Using PBEsol in GPAW, the pressure was adjusted from run to run to bring the lattice parameter a of HfTiSe4 (P-4m2) to 4.45 Å, within 0.01 Å. The available settings are limited to 0, 2, 4 and 6 GPa.

At 4 GPa, the starting point, the result is 4.43 Å. The value so far is too low. Since pressure usually shortens the lattice parameters, the next run used 2 GPa, which gave 4.45 Å. As this is close enough to the target of 4.45 Å, no further runs were needed.